A band gap of 2.161 eV, within 0.090 eV, is the target for a search among 12 crystals that contain aluminium. Each candidate is calculated in turn with PBE+D3 in SIESTA. The formation energy of each candidate is known from earlier calculations and is listed below.

<table>
<tr><th>candidate</th><th>formation energy (eV/atom)</th></tr>
<tr><td>AlGaSbP (P3m1)</td><td>−0.285</td></tr>
<tr><td>AlGa5N6 (Cm)</td><td>−0.826</td></tr>
<tr><td>Al3InSb2As2 (Cmm2)</td><td>−0.266</td></tr>
<tr><td>Al2GaIn2Sb5 (R3m)</td><td>−0.137</td></tr>
<tr><td>ZnAl2O4 (spinel)</td><td>−2.741</td></tr>
<tr><td>AlBPN (P-6m2)</td><td>−0.509</td></tr>
<tr><td>Al2AsP (R3m)</td><td>−0.565</td></tr>
<tr><td>Al3As2P (Cmc2_1)</td><td>−0.543</td></tr>
<tr><td>Al4SbAs2P (Pm)</td><td>−0.423</td></tr>
<tr><td>AlGa4SbAs4 (I-4m2)</td><td>−0.338</td></tr>
<tr><td>Al2PN (R3m)</td><td>−0.766</td></tr>
<tr><td>AlGaInSb3 (Cm)</td><td>−0.135</td></tr>
</table>

Among crystals that contain aluminium, a higher formation energy has mostly gone with a smaller band gap in earlier results. The choice of candidate is guided by this.

A value of 0.000 eV is calculated for the first candidate, Al2PN. As the last value lies below the target, ZnAl2O4, with a lower formation energy of −2.741 eV/atom, follows. It yields 4.025 eV. A higher formation energy is sought because the last value is too high. The candidate AlGa5N6 (−0.826 eV/atom) is taken and gives 2.149 eV. The crystal sought is thereby found, and no further candidates are examined.